### The biaxial strain in the (0001) plane that gives WMoSe2S2 (P-6m2) a chosen maximum zone-centre phonon frequency without LO shift

At which biaxial strain in the (0001) plane does the maximum zone-centre phonon frequency without LO shift of WMoSe2S2 (P-6m2) reach 433.3 cm⁻¹? A deviation of 1.0 cm⁻¹ is allowed. The runs use PBE+D3(BJ) in the unnamed plane-wave code. The settings at which a calculation may be performed are restricted to 0, +1.2, +2.4 and +3.6 %.

The first run is at +2.4 %. It gives 441.9 cm⁻¹.

The value is above the target. The direction is not yet known. A second run at +3.6 % gives 433.8 cm⁻¹. This result is within the tolerance. In total the search used two runs.